Among 9 crystals that contain phosphorus, one with a formation energy of -0.33 eV/atom within 0.01 eV/atom is searched for. Each candidate is calculated in turn with PBEsol+D3(BJ)-ATM using the unnamed code. Values of mean nearest-neighbour distance already calculated for the candidates are collected in the following table.

| candidate | structure | mean nearest-neighbour distance (Å) |
|---|---|---|
| In3AsP2 | P3m1 | 2.5375 |
| In4SbP3 | P-43m | 2.5725 |
| Ga3InSbP3 | R3m | 2.4159 |
| Ga4SbP3 | P-43m | 2.3896 |
| Al3AsP2 | P3m1 | 2.3645 |
| GaIn3SbP3 | R3m | 2.4676 |
| Ga2In2SbP3 | Cmm2 | 2.4436 |
| Ga3AsP2 | P3m1 | 2.3498 |
| Al4GaAs4P | R3m | 2.4085 |

For crystals that contain phosphorus, earlier calculations indicate that the formation energy is mostly higher where the mean nearest-neighbour distance is larger. Candidates are selected with this in mind. A formation energy of -0.14 eV/atom is obtained for In3AsP2, the first candidate. Too high. A smaller mean nearest-neighbour distance is chosen next, that of Ga2In2SbP3 (2.4436 Å), which yields -0.14 eV/atom. Since the value is too high, Ga3AsP2 is calculated next for its smaller mean nearest-neighbour distance of 2.3498 Å. The result is -0.34 eV/atom. The search among the crystals ends here, since this one fulfils the condition.